## Selecting from crystals of space group P1 by band gap

Problem: which of the 11 crystals of space group P1 has a band gap of 1.9 eV, to within 0.1 eV? The band gap is calculated with WC in SIESTA 5.4.2, one candidate at a time. The candidates and their mean nearest-neighbour distances, as found in earlier calculations, are given in the table.

\begin{tabular}{lr}
\hline
candidate & mean nearest-neighbour distance (Å) \\
\hline
ZnCd2HgS4 & 2.415 \\
MgHgSi2S5O & 2.176 \\
Ba4SeS7 & 2.509 \\
Zr3HfO8 & 2.067 \\
TaNbGeSe & 2.615 \\
Li3AlGa2S3O3 & 2.033 \\
ZrHf3Se8 & 2.624 \\
Zn4Si2GeSnN8 & 1.863 \\
ScInSiGeO7 & 1.771 \\
Ba4Se3S5 & 2.582 \\
Li3AlGa2SO5 & 1.990 \\
\hline
\end{tabular}

For crystals of space group P1, earlier results show the band gap is mostly smaller where the mean nearest-neighbour distance is larger. That points the way. We begin with Ba4SeS7, which gives 1.0 eV. The value is too low. Moving to a smaller mean nearest-neighbour distance, MgHgSi2S5O (2.176 Å) gives 0.7 eV. The result for MgHgSi2S5O moved away from the target, against the rule of thumb, so the mean nearest-neighbour distance is not all that counts. The search continues. Since the value falls short of the target, we choose a smaller mean nearest-neighbour distance: Zn4Si2GeSnN8 (1.863 Å), which gives 1.9 eV. The result agrees with the target of 1.9 eV within the tolerance, so this is the crystal sought.